A wanted maximum zone-centre phonon frequency without LO shift and where to find it among crystals that contain nickel

We now ask which of 10 crystals that contain nickel has a maximum zone-centre phonon frequency without LO shift of 202 cm⁻¹, within 5 cm⁻¹, calculating the maximum zone-centre phonon frequency without LO shift for one candidate at a time with LDA in Quantum ESPRESSO.

Before starting, we list the mean nearest-neighbour distance of each candidate, which is known from earlier calculations.

```
candidate	structure	mean nearest-neighbour distance (Å)
TaNi2Pb	Heusler	2.659
MgNi3Si	Pm-3m	2.234
ScNiSb	half-Heusler	2.586
TaInNi2	Heusler	2.613
NiAs	NiAs type	2.403
Fe2Ni	I4/mmm	2.408
NiPt2	fluorite	2.435
TiNiGe	half-Heusler	2.398
NiMo3	Cu3Au type	2.687
NiCu2	fluorite	2.303
```

Since earlier results for crystals that contain nickel mostly pair a larger mean nearest-neighbour distance with a lower maximum zone-centre phonon frequency without LO shift, we can use the mean nearest-neighbour distance to steer the search among these candidates.

The first candidate is Fe2Ni, and the calculation gives a maximum zone-centre phonon frequency without LO shift of 317 cm⁻¹. Since the result is too high, ScNiSb comes next. Its mean nearest-neighbour distance of 2.586 Å is larger. The calculation gives 254 cm⁻¹. As the last result is too high, we pick TaNi2Pb, whose mean nearest-neighbour distance of 2.659 Å is larger, and find 161 cm⁻¹. A straight line through the last two results puts the target at a mean nearest-neighbour distance of about 2.627 Å. Of the crystals left, TaInNi2 comes nearest, with 2.613 Å, and it gives 202 cm⁻¹. The result lies close enough to the target of 202 cm⁻¹, and this crystal is therefore the one sought.